### Finding the biaxial strain in the (10-10) plane that gives InAgO2 (R-3m) a chosen band gap

Here we search for the biaxial strain in the (10-10) plane that gives InAgO2 (R-3m) a band gap of 1.77 eV, to within 0.01 eV. The calculations are done with HSE06+D4, using the unnamed plane-wave code. These calculations did not relax the structures themselves. The structures had already been relaxed with PBEsol. It helps to know from the start that runs are possible only at -3.6, -2.4, -1.2 and 0 % and at no setting in between.

We begin at 0 %. This first run gives 1.63 eV. A value that is too low at an extreme setting narrows the search a good deal: only the settings on one side are left. Following this, we move on to −1.2 %. The calculation gives 1.68 eV.

If we draw a straight line through the last two results, it meets the target at roughly −3.4 %. We take the closest available setting, −3.6 %, and get 1.77 eV. That result lies within the tolerance, and we can stop here. The search took three runs.